## Search over strain along [100] under uniaxial stress for a chosen density of Cd5HgSe6 (Cm)

For Cd5HgSe6 (Cm), the strain along [100] under uniaxial stress that gives a density of 6.23 g/cm³, within 0.01 g/cm³, is sought with Stillinger-Weber calculations in LAMMPS. Only the settings -2.4, -1.2, 0, +1.2 and +2.4 % are available for runs.

At 0 %, the result is 6.16 g/cm³. Because stretching a crystal usually lowers its density, a value that is too low points to −1.2 %. That setting gives 6.20 g/cm³. A linear estimate from the last two runs puts the target near −2.1 %. The closest setting, −2.4 %, yields 6.23 g/cm³. The result lies within tolerance, and the search is complete after three runs.